Screening films with (11-20) faces that contain antimony by ionisation energy

Here we search 15 films with (11-20) faces that contain antimony for an ionisation energy of 4.5 eV, to within 0.1 eV. Each candidate is calculated in turn with PBEsol, using the unnamed plane-wave code. The table below shows each candidate's band gap, as found in earlier calculations.

```
candidate          crystal structure                    film  band gap (eV)
In4CdSb4S(11-20)                 R3m                   6.8 Å           0.38
AlGaIn3Sb5(11-20)                R3m                   4.5 Å           1.11
SrZn2Sb2(11-20)                P-3m1                   9.0 Å           0.73
Al4SbAsP2(11-20)                 R3m                   4.0 Å           1.89
Ga2InB2Sb5(11-20)                R3m                   8.2 Å           0.21
AlInSbP(11-20)                   R3m                  10.5 Å           0.30
Al3In2Sb5(11-20)                 R3m                   8.9 Å           0.72
GaCdSbSe(11-20)                  R3m                  10.8 Å           1.04
GaIn4Sb5(11-20)                  R3m                   4.6 Å           1.03
Al2GaSb3(11-20)                 P3m1                   4.3 Å           1.27
Al2B3SbN6(11-20)                   –  8 Å, Sb at the surface           2.50
AlGaSbP(11-20)                   R3m                   4.2 Å           1.63
AlIn2Sb2As(11-20)               P3m1                   8.8 Å           0.84
Ga2SbAs(11-20)                   R3m                   8.3 Å           0.74
InCdSbS(11-20)                   R3m                   4.4 Å           1.89
```

For films with (11-20) faces that contain antimony, earlier data suggest the band gap and the ionisation energy mostly rise together: a larger band gap usually means a higher ionisation energy. This steers the search.

1. For the first candidate, Al2B3SbN6(11-20), the calculated ionisation energy is 5.2 eV.
2. Above target. Next is Al2GaSb3(11-20), chosen for its smaller band gap (1.27 eV), and it gives 5.0 eV.
3. Too high, so the next pick has a smaller band gap. That is In4CdSb4S(11-20), at 0.38 eV, and it comes out at 4.8 eV.
4. The result is above the target. Moving to a smaller band gap, we try Ga2InB2Sb5(11-20) (0.21 eV), which gives 4.6 eV.

This crystal meets the target, so the search is done.